Using the unnamed code with r2SCAN+D4, we looked for the biaxial strain in the (10-10) plane at which Zn3CdS4 (P3m1) attains a density of 4.330 g/cm³, accepting results within 0.007 g/cm³. Runs are available at -0.75, 0, +0.75 and +1.5 % and at no other settings.

Our first calculation was done at 0 %. It yields 4.381 g/cm³. The value so far is too high. Since stretching a crystal usually lowers its density, the next run moved to +1.5 %, which gave 4.310 g/cm³.

Following a straight line through the two most recent runs, we expect the target around +1.08 %. At +0.75 %, the nearest available setting, we obtain 4.345 g/cm³. We could not find a setting within the tolerance of the target. The neighbouring settings +0.75 % and +1.5 % give results on either side of 4.330 g/cm³, and +0.75 % is the closer one at 4.345 g/cm³. A linear estimate between them reaches the target near +1.07 %.